Tuning the lattice parameter c of SiC (P6_3mc) by share of Si replaced by Ag

At which share of Si replaced by Ag does the lattice parameter c of SiC (P6_3mc) reach 10.190 Å, within 0.030 Å? I answer this question with calculations using r2SCAN in VASP 6.6.1. The available data are limited to the settings 0, 2.78, 6.25 and 25 %.

A first calculation at 25 % yields 10.888 Å. I began at one end of the range of settings, and the result there was too high. All remaining candidates lie on the opposite side, so the second run uses 2.78 %. It gives 10.124 Å. A linear estimate from the last two results places the target near 4.7 %. I therefore ran at 6.25 %, the closest setting available, which gives 10.206 Å. With this result inside the tolerance, no further runs are needed. The search took three runs.